Which of the crystals of space group Pm came closest to the wanted minimum direct gap

In this example we had 13 crystals of space group Pm and wanted to find one with a minimum direct gap of 2.275 eV, within 0.050 eV. We calculated the minimum direct gap with r2SCAN in the unnamed code, one candidate at a time. Earlier calculations had given us the volume per atom for each candidate. The table below lists them.

| candidate | volume per atom (Å³) |
|---|---|
| Al3Ga2InN6 | 11.51 |
| Ga4SbAsP2 | 22.92 |
| ZrSi7C8 | 11.05 |
| Ge5SnN8 | 13.00 |
| ZrSi2Ge3N8 | 12.43 |
| Zr2SbAs3S12 | 29.20 |
| Ta2NbAsO10 | 13.23 |
| TaNbAs2O10 | 12.46 |
| WSnO5 | 13.51 |
| ScAl2InCd2O8 | 12.02 |
| Al4SeS3 | 24.04 |
| HfSi7C8 | 11.00 |
| HfWO5 | 13.56 |

Among crystals of space group Pm, a larger volume per atom had mostly gone together with a smaller minimum direct gap in earlier results. This pattern helped us decide which candidate to try.

We began with ScAl2InCd2O8 and obtained a minimum direct gap of 2.196 eV. The result was below the target. We therefore picked Al3Ga2InN6, with a smaller volume per atom of 11.51 Å³, and got 2.313 eV. That was close enough, and we had found the crystal we were after.